Finding the share of Cd replaced by Hg at which CdTe (zinc blende) attains a chosen Young's modulus

This section concerns the share of Cd replaced by Hg needed for the Young's modulus of CdTe (zinc blende) to reach 42.3 GPa, within a tolerance of 0.6 GPa. I ran Stillinger-Weber calculations in LAMMPS 22 Jul 2025 at successive settings. Calculations can be carried out only at the following settings: 0, 25, 50, 75 and 100 %.

My first run used 100 % and gave a value of 38.9 GPa. My first run, at an end of the range of settings, fell short of the target. With every remaining setting on one side of it, I continued with 50 % and obtained 45.1 GPa.

A straight line through the last two runs reaches the target at about 73 %. The nearest available setting is 75 %, which gave 42.0 GPa. This is close enough to 42.3 GPa to fall within the tolerance, so no further runs were needed.